Which thickness of a hydrogen-capped film with (11-20) faces gives Si3Ge (R3m) the wanted electron affinity

Calculations with PBE in CP2K 2026.2 serve to determine the thickness of a hydrogen-capped film with (11-20) faces at which Si3Ge (R3m) reaches an electron affinity of 3.36 eV, within 0.02 eV. All calculations start from structures relaxed with PBEsol. The accessible settings are limited to 5.8, 7.8, 9.7 and 11.6 Å, and no intermediate values can be run.

Starting at 9.7 Å, the result is 3.47 eV.

This is too high, and one run does not show which way to go, so a second run is made at 7.8 Å. It gives 3.36 eV. Here the result falls within the tolerance, which concludes the search.